The search looks among 12 crystals that contain sulfur for one with a minimum direct gap of 5.1 eV, to within 0.1 eV. Candidates are calculated one after the other with mBJ in VASP 6.6.1. The calculations start from structures that had already been relaxed with r2SCAN. Below, each candidate is listed with its mean atomic mass, which is known beforehand.

| candidate | mean atomic mass (u) |
|---|---|
| Sc2PbB2S7 (R32) | 45.3 |
| BeCdSeS (Pmm2) | 58.1 |
| MgZn3SeS3 (R3m) | 49.4 |
| K2S (antifluorite) | 36.8 |
| BeAg2SnS4 (I-4) | 59.0 |
| MgAlInTe2S2 (C2) | 69.3 |
| Sn2TeS3 (C2) | 76.9 |
| HgS (wurtzite) | 116.3 |
| In2SeS (Pmn2_1) | 85.2 |
| Na2HgS2 (I4/mmm) | 62.1 |
| ZnAlInTe2S2 (C2) | 75.2 |
| Cd2Hg2TeSeS2 (Amm2) | 112.1 |

The choice is guided by a trend seen in earlier results for crystals that contain sulfur: those with a higher mean atomic mass mostly show a smaller minimum direct gap.

For the first candidate, BeAg2SnS4, the result is 1.8 eV. The result is below the target. The next candidate, K2S, has a lower mean atomic mass of 36.8 u and gives 5.1 eV. This is the crystal the search was looking for, found after two runs.